### Finding the biaxial strain in the (0001) plane that gives CaZn2P2 (P-3m1) a chosen in-plane stress

At what biaxial strain in the (0001) plane does the in-plane stress of CaZn2P2 (P-3m1) reach 2.5 GPa, to within 0.3 GPa? We answer this with calculations using PBEsol+D3(BJ) in GPAW. The choice is restricted to -2, -1, +1 and +2 %, since these are the only settings at which a run can be made.

Starting at +2 %, we find 3.6 GPa. So far the value is too high. Physics gives a clear hint here: more stretching needs more tensile stress. Following that hint, we move to -1 % and obtain -2.1 GPa. Drawing a straight line through the last two results, we expect the target at roughly +1.4 %. We run at +1 %, the closest available setting, and obtain 1.9 GPa. No available setting meets the tolerance. The neighbours +1 % and +2 % bracket 2.5 GPa, yet both miss it by too much. The best we can offer is +1 %, which gives 1.9 GPa. Interpolating linearly between them puts the target at roughly +1.4 %.